The question here is which share of Te replaced by Se brings the volume per atom of AgInTe2 (I-42d) to 29.7 Å³ within 0.3 Å³, and we address it with HSE06 in VASP. Because the runs could be performed only at 0, 25, 50, 75 and 100 %, the search for the wanted value is restricted to these settings.

We begin at 100 %, which yields 28.3 Å³. With the first run at a limit of the range and its value too low, the search could move in one direction only. It turned next to 50 %, and the result was 31.1 Å³.

A linear estimate from the last two runs points to about 75 %, so we run at 75 %, the closest available setting, and obtain 29.7 Å³. This meets the target of 29.7 Å³ within the tolerance, and the search stops.